# Finding the biaxial strain in the plane normal to [001] that gives CdSe (wurtzite) the wanted volume per atom

At which biaxial strain in the plane normal to [001] does CdSe (wurtzite) have a volume per atom of 29.05 Å³? We accept a deviation of 0.08 Å³. The calculations use r2SCAN in the unnamed plane-wave code. Pick the setting from this list: -4.42, -3.28, -2.15, -0.81, 0, +0.68 and +3.38 %. Other values cannot be run.

The search starts at +3.38 %, with a result of 29.90 Å³. The current value is too high. Because stretching a crystal usually gives it more volume, the next setting is -0.81 %. This run gives 28.60 Å³. A straight line through the last two runs reaches the target at about +0.64 %. The nearest available setting is +0.68 %. It gives 29.08 Å³. We are close enough to 29.05 Å³ now, so we stop. In total we made three runs.